Adjusting pressure to reach a target volume per atom in Al2PBr (R-3m)

This search looks for the pressure that brings the volume per atom of Al2PBr (R-3m) to 20.287 Å³ within 0.040 Å³. All runs use PET-OMat-S in UPET. We can run the calculations at 0, 0.5, 1, 1.5 and 2 GPa, and at no other settings.

At 0 GPa, the first result is 20.939 Å³. So far the result is too high. It is known that pressure lowers the volume per atom. Following this, the search moves to 0.5 GPa and obtains 20.718 Å³. A straight line through the last two runs reaches the target at about 1.48 GPa. The nearest available setting is 1.5 GPa, which gives 20.309 Å³. Being within the tolerance, this result concludes the search.